At which thickness of a film with (11-20) faces does the mean nearest-neighbour distance of Mg2Hg2SeS3 (R3m) reach 2.4562 Å, within 0.0030 Å? We answer this with r2SCAN calculations in the unnamed plane-wave code. Calculations can be done at 4.2, 6.3, 8.4 and 10.5 Å only.

A first calculation at 6.3 Å yields 2.4361 Å. Too low. A second run at 4.2 Å is needed to see the trend. It gives 2.3922 Å. Wrong direction. The next setting is 8.4 Å, on the other side, which gives 2.4430 Å. The last step went the right way but not far enough. The next run is at 10.5 Å. It gives 2.4550 Å. That is close enough to 2.4562 Å. No further runs are needed.